For Y2InCu3O6 (C2/m), the pressure is sought that gives a lattice parameter b of 10.0960 Å to within 0.0200 Å. Each setting is evaluated with PBEsol in the unnamed code. Calculations are available only at 0, 4, 8 and 12 GPa, so the question can be answered only for these settings.

The first run, at 0 GPa, gives 10.3623 Å.

As the result is too high and pressure usually shortens the lattice parameters, the search moves to 4 GPa. That run gives 10.2196 Å.

According to a linear estimate from the last two runs, the target lies at about 7.5 GPa. A run at the nearest available setting, 8 GPa, gives 10.0904 Å.

With this value inside the tolerance, no further runs are needed.

Listed in the table that follows are all of the runs discussed above, from first to last.

```
pressure (GPa)    b (Å)
0               10.3623
4               10.2196
8               10.0904
```